The task is to find out at which biaxial strain in the (010) plane the volume per atom of Al4SbAs3 (Cm) equals 24.265 Å³, within 0.080 Å³, using calculations with LDA in CP2K 2026.2. One practical point before we go on: calculations can be done only at 0, +1.5, +3 and +4.5 %.

For a start, we try 0 %, which gives 23.748 Å³. Our result is too low, so we need to move the setting. We know that stretching a crystal usually gives it more volume. That points us to +3 %, which gives 24.804 Å³. A linear estimate based on the last two runs points to about +1.5 %. At +1.5 %, the nearest available setting, the result is 24.262 Å³. Good, that lies within the tolerance of the target value. The search ends here.